## Search over the uniaxial strain along y for a target volume per atom of Au (fcc)

I wanted to know at which uniaxial strain along y the volume per atom of Au (fcc) would come to 18.12 Å³, within 0.03 Å³. This was worked out with r2SCAN calculations in the unnamed plane-wave code. For this question, the available settings were 0, +2.13, +2.35 and +3.42 %, and each run used one of these values.

I started at +2.35 %, which gave 17.95 Å³.

At this point the value was too low. From physics, stretching a crystal usually gives it more volume. Following this, +3.42 % was run next and gave 18.14 Å³. This result was close enough to the target of 18.12 Å³, and the search was stopped after two runs.